**Share of Sb replaced by As needed for a given lattice parameter b in AlGa2InSb4 (Cm)**

For AlGa2InSb4 (Cm), the share of Sb replaced by As is sought at which the lattice parameter b comes to 4.35 Å (within 0.01 Å). The runs use LDA in GPAW 26.7.0. Runs are possible only at the following settings: 0, 25, 50, 75 and 100 %.

A first run at 100 % yields 4.05 Å. Since the first run sat at one end of the range and came out too low, only the settings on the opposite side are left. 75 % is next and gives 4.13 Å. The last two runs give a linear estimate of about 6 %. At 0 %, the nearest available setting, the result is 4.35 Å. This matches the target of 4.35 Å within the tolerance, so the search ends after three runs.